Using PBE+D3 in CP2K, we calculated the maximum zone-centre phonon frequency without LO shift of one candidate at a time, looking among 11 crystals that contain gallium for a value of 580 cm⁻¹ within 10 cm⁻¹. Before the search, we gathered the volume per atom of each candidate from earlier calculations:

<table>
<tr><th>candidate</th><th>volume per atom (Å³)</th></tr>
<tr><td>Al2Ga3Sb3P2 (Imm2)</td><td>25.76</td></tr>
<tr><td>Ga2Au (antifluorite)</td><td>18.99</td></tr>
<tr><td>GaIn3N4 (P-43m)</td><td>14.88</td></tr>
<tr><td>AlGaInAs3 (Cm)</td><td>25.08</td></tr>
<tr><td>GaInSb2 (P3m1)</td><td>32.85</td></tr>
<tr><td>GaInSe2 (P-6m2)</td><td>27.66</td></tr>
<tr><td>GaBPN (P-6m2)</td><td>15.56</td></tr>
<tr><td>AlGa2BiAs2 (I-4m2)</td><td>26.23</td></tr>
<tr><td>GaIn2Sb3 (Imm2)</td><td>33.73</td></tr>
<tr><td>AlGaBi2 (P-4m2)</td><td>32.69</td></tr>
<tr><td>GaSb (zinc blende)</td><td>29.63</td></tr>
</table>

For crystals that contain gallium, earlier results indicated that a larger volume per atom mostly went with a lower maximum zone-centre phonon frequency without LO shift. We used this to choose among the candidates. The search started with GaInSb2. Its maximum zone-centre phonon frequency without LO shift was 219 cm⁻¹. Since the value was below the target, the search moved to a smaller volume per atom with Al2Ga3Sb3P2, at 25.76 Å³, which gave 417 cm⁻¹. Drawing a straight line through the last two results, we estimated that the target lay at a volume per atom of about 19.92 Å³. The closest remaining candidate was Ga2Au (18.99 Å³), which gave 153 cm⁻¹. For Ga2Au, the result went the wrong way despite the rule of thumb. Clearly volume per atom was not all that mattered, and the search continued. Since the value was below the target, the search moved to a smaller volume per atom with GaIn3N4, at 14.88 Å³, which gave 586 cm⁻¹. With the value inside the tolerance around the target of 580 cm⁻¹, this crystal was the answer, found after four runs.